## Search over biaxial strain in the (110) plane for a wanted density of HfIn3N4 (Pm-3m)

At which biaxial strain in the (110) plane does the density of HfIn3N4 (Pm-3m) reach 8.961 g/cm³ within 0.010 g/cm³? Determined by calculations with rVV10 in VASP. Of all settings, only -0.8, 0, +0.8 and +1.6 % can be used for runs.

At +0.8 % the value is 8.882 g/cm³. It is known that stretching a crystal usually lowers its density. With the value too low, this favours 0 %, which gives 8.958 g/cm³. The search is complete after two runs, as this result lies within tolerance.